Search for Ga7Te10 (R32): at what biaxial strain in the (0001) plane is the mean nearest-neighbour distance equal to 2.634 Å, within 0.001 Å? Each run is a PBE calculation in GPAW. Runs are available only at -2, -1, 0, +1 and +2 %.

Starting at +1 % gives 2.636 Å. Current value: too high. It is known that stretching a crystal usually moves its atoms apart. That points to −1 %, which gives 2.631 Å. A linear estimate from the last two runs puts the target at about +0.2 %. The next run is at 0 %, the nearest setting. Result: 2.634 Å. That is close enough to 2.634 Å. Search done after three runs.